We wish to determine the strain along [110] under uniaxial stress for which LiZnAs (half-Heusler) has a transverse strain of 0.45 %, allowing a tolerance of 0.04 %. Each trial is a calculation with PBEsol, carried out in Quantum ESPRESSO 7.5. The admissible settings for a run are -2, -1, +1 and +2 %. No other values can be treated.

At −1 %, the initial run gives 0.20 %. Because a crystal that is stretched in one direction usually shrinks across it, a result that is too low tells us on which side of the current setting to look. The next run uses −2 % and yields 0.42 %. This agrees with the target within the tolerance, and the search concludes.